For W5Mo3N8 (C2/m) I look for the strain along [001] under uniaxial stress at which the transverse strain comes to 0.29 %, within 0.06 %, using MACE-MPA-0 calculations in MACE. For this question I work with the settings -2.4, -1.2, +1.2 and +2.4 % only, because those are the ones at which a run can be done.

Starting at -2.4 %, I find 0.63 %.

The current result is too high. I use the fact that a crystal that is stretched in one direction usually shrinks across it, so -1.2 % is the natural next step. It gives 0.30 %.

That is within the tolerance, so I stop here.